Among 11 films with (111) faces, we look for one with a surface energy of 1.4 J/m², within 0.1 J/m², calculating each candidate separately with EAM in LAMMPS 22 Jul 2025. Earlier calculations give the mean nearest-neighbour distance for every candidate, as shown in the table.

| candidate | crystal structure | film | mean nearest-neighbour distance (Å) |
|---|---|---|---|
| Co(111) | fcc | 10.1 Å | 2.498 |
| TaAg3(111) | Cu3Au type | 7.2 Å | 2.814 |
| Ti3Ag(111) | Cu3Au type | 4.7 Å | 2.844 |
| Co3Cu(111) | Cu3Au type | 8.2 Å | 2.493 |
| Al2Pt(111) | antifluorite | 13.6 Å | 2.535 |
| TiAg3(111) | Cu3Au type | 9.4 Å | 2.843 |
| Co3Ag(111) | Cu3Au type | 8.5 Å | 2.529 |
| Fe3Pt(111) | Cu3Au type | 4.2 Å | 2.475 |
| Al3Ag(111) | Cu3Au type | 7.0 Å | 2.820 |
| Ag3Pd(111) | Cu3Au type | 11.8 Å | 2.799 |
| Pt(111) | fcc | 9.2 Å | 2.682 |

Within films with (111) faces, those with a larger mean nearest-neighbour distance have mostly shown a lower surface energy in earlier results, and this guides the search. For TiAg3(111), the first candidate, the calculated surface energy is 1.0 J/m². Too low. A smaller mean nearest-neighbour distance should help, so Pt(111) (2.682 Å) comes next and yields 1.4 J/m². This crystal is the one that was looked for, and the search ends here.